# Selection of a crystal by minimum direct gap from crystals of space group P3m1

The task was to identify which of 13 crystals of space group P3m1 has a minimum direct gap of 1.713 eV within 0.100 eV. The minimum direct gap was computed successively for individual candidates with PBE in VASP. These calculations were performed on structures relaxed earlier with PBEsol.

The mean atomic mass of each candidate is already known and is listed below.

```
candidate,mean atomic mass (u)
Zn2CdHgSe4,94.96
AlB3P2N2,18.67
Ge2SnSe3,83.48
Si2SnCO8,26.24
Zn8SeS7,51.65
AlInP2,50.94
In6AsP5,76.56
Ga6AsP5,54.01
Mg2SeS,39.91
SiPbC2,64.83
GaInN2,53.14
Zn2TeS,72.60
Mg2HgS3,57.56
```

Earlier results establish a tendency within crystals of space group P3m1: those with a higher mean atomic mass mostly have a smaller minimum direct gap. The candidates were chosen with this in mind.

For Ga6AsP5, the first candidate, the calculation yields 1.331 eV. As the result falls short of the target, we turned to a crystal with a lower mean atomic mass, namely Mg2SeS (39.91 u), which yields 2.884 eV. Fitting a straight line to the last two points, the target corresponds to a mean atomic mass near 50.54 u. AlInP2, at 50.94 u, is the nearest candidate left and yields 1.655 eV. The result lies within the tolerance, and this crystal is therefore the one sought.